## Looking through crystals that contain caesium for a suitable band gap

There are 8 crystals that contain caesium to choose from, and the one wanted has a band gap of 3.022 eV, to within 0.200 eV. Its band gap is found by calculations with HSE06 in VASP, done for one candidate after another. The crystal structures used here had been relaxed beforehand with a different method, r2SCAN. The table below lists the known mean atomic mass for each of the candidates.

| candidate | mean atomic mass (u) |
|---|---|
| CsSnICl2 (P4/mmm) | 90 |
| Cs2Mg2SbP (P4mm) | 78 |
| Cs2AsPH4O8 (Pm) | 31 |
| Cs5Sr2Bi3 (I4/mmm) | 147 |
| CsBrO3 (R3m) | 52 |
| CsNa2Bi (Heusler) | 97 |
| CsPbI2Cl (P4/mmm) | 126 |
| Cs3BiBr6 (Fm-3m) | 109 |

For crystals that contain caesium, previous calculations suggest that a higher mean atomic mass usually goes together with a smaller value of the band gap. The search made use of this trend.

1. Starting with CsSnICl2, the band gap comes out as 0.976 eV.
2. Since the result is below the target, a crystal with a lower mean atomic mass is chosen next. This is Cs2AsPH4O8, whose mean atomic mass is 31 u, and it gives 6.327 eV.
3. A straight line through the two latest results points to a mean atomic mass near 67 u. The remaining candidate closest to this is Cs2Mg2SbP (78 u). The calculation yields 1.596 eV.
4. A linear estimate points to a mean atomic mass of about 64 u. Among the remaining crystals, CsBrO3 is closest (52 u). For it, 5.690 eV is found.

Taking the results so far together with the rule that guided the search, the crystal we were looking for should have a mean atomic mass between 52 u and 78 u. None of the remaining candidates falls in that range, so the search ends here without a match. The closest result was that of Cs2Mg2SbP, at 1.596 eV.